### Target basal-plane product of resistivity and mean free path within crystals of space group P-6m2

Target: a basal-plane product of resistivity and mean free path of 37.7 ×10⁻¹⁶ Ω m² within 0.2 ×10⁻¹⁶ Ω m², among 9 crystals of space group P-6m2. Each candidate is calculated in turn with PBE in VASP 6.6.1. Earlier calculations give the Fermi velocity of each candidate:

| candidate | mean Fermi velocity (×10⁵ m/s) |
|---|---|
| NiCuPt2 | 2.7 |
| Fe2CoNi | 2.3 |
| Ni2CuRu | 3.1 |
| Ni2CuMo | 3.4 |
| ZrWC2 | 4.9 |
| ZrWSi2 | 4.0 |
| FeNi3 | 2.5 |
| ZrWGe2 | 3.6 |
| Ni3Pd | 1.9 |

Earlier results for crystals of space group P-6m2 show that a higher Fermi velocity mostly goes with a larger basal-plane product of resistivity and mean free path. This guides the choice of candidates. Starting with Fe2CoNi: basal-plane product of resistivity and mean free path 6.5 ×10⁻¹⁶ Ω m². Below the target, so a higher Fermi velocity is tried next. ZrWC2, at 4.9 ×10⁵ m/s, gives 37.7 ×10⁻¹⁶ Ω m². Match found after two runs: this crystal meets 37.7 ×10⁻¹⁶ Ω m² within tolerance.